The question addressed here is at which biaxial strain in the (001) plane the volume per atom of KTiCuN2 (P-4m2) comes to 15.323 Å³, allowing a deviation of 0.020 Å³. Calculations with PET-OMAD-S, run in UPET 0.3.1, are used to answer it. Because runs are possible only at -0.5, 0, +0.5 and +1 %, any setting outside this list lies beyond what the data set can address.

The search begins at 0 %, where the result is 15.462 Å³.

The value so far was too high, and since stretching a crystal usually gives it more volume, the search moved to -0.5 %, which gave 15.332 Å³. This is within the tolerance of the target, so the search ended here after two runs.